The question is which of 11 crystals of space group I-43m has a band gap on the k-point mesh of 1.1 eV, within 0.1 eV. The band gap on the k-point mesh is calculated for one candidate at a time with PBE+U in VASP. Zero stands for any gap under 0.1 eV. The following table lists each candidate with its mean atomic mass.

```json
[
  {"candidate": "Mn3Bi4O6F6", "mean atomic mass (u)": 63.72},
  {"candidate": "Li6Eu6As17", "mean atomic mass (u)": 76.80},
  {"candidate": "Sr4V6WO16", "mean atomic mass (u)": 40.59},
  {"candidate": "Na10EuPb12", "mean atomic mass (u)": 124.71},
  {"candidate": "Ba4V7O16", "mean atomic mass (u)": 43.03},
  {"candidate": "Mg3Cr4O6F6", "mean atomic mass (u)": 25.84},
  {"candidate": "GdAl12Pb16", "mean atomic mass (u)": 130.90},
  {"candidate": "Cr4Co3O6F6", "mean atomic mass (u)": 31.30},
  {"candidate": "Eu3In4Ir4", "mean atomic mass (u)": 153.09},
  {"candidate": "Mg4V6WO16", "mean atomic mass (u)": 31.21},
  {"candidate": "Co3As4O6F6", "mean atomic mass (u)": 36.13}
]
```

The choice of candidate follows a rule for crystals of space group I-43m. In earlier results, a higher mean atomic mass mostly came with a smaller band gap on the k-point mesh.

For Cr4Co3O6F6, the first candidate, the band gap on the k-point mesh is 1.6 eV. The value is too high. The search moves to a higher mean atomic mass. For Mn3Bi4O6F6, with 63.72 u, the result is 1.2 eV. The crystal matches the target within the tolerance. No further candidates are needed.